The task is to find the uniaxial strain along x at which Al2O3 (corundum) has a band gap of 6.53 eV, within 0.02 eV. The runs use LDA in the unnamed plane-wave code. Runs can be made only at -3, -2.25, -1.5, -0.75 and 0 %. Settings in between cannot be run.

At 0 %, the first run gives 6.43 eV. A value that is too low at an end setting leaves one direction open. The search takes that direction. -0.75 % gives 6.54 eV.

The target was 6.53 eV. This result is within the tolerance, so the search ends. By interpolation, the value would be exactly 6.53 eV at about -0.682 %.